This section looks at the volume per atom of AlGa6InP8 (Pm). We look for the strain along [010] under uniaxial stress where it equals 20.584 Å³, within 0.005 Å³. All runs use CHGNet 0.3.0+D3(BJ) in the chgnet package. The runs are limited to -1.6, -0.8, 0, +0.8 and +1.6 %.

The first result, at 0 %, is 20.654 Å³.

The result was too high, so the setting had to change. From physics, stretching a crystal usually gives it more volume. This points to -0.8 %, which gave 20.621 Å³.

A straight line through the last two runs reaches the target at about -1.70 %. The nearest setting we can use is -1.6 %. It gives 20.587 Å³.

This result is within the tolerance. The search took three runs in total.

Here are all the runs, from first to last.

| strain (%) | volume per atom (Å³) |
|---|---|
| 0 | 20.654 |
| -0.8 | 20.621 |
| -1.6 | 20.587 |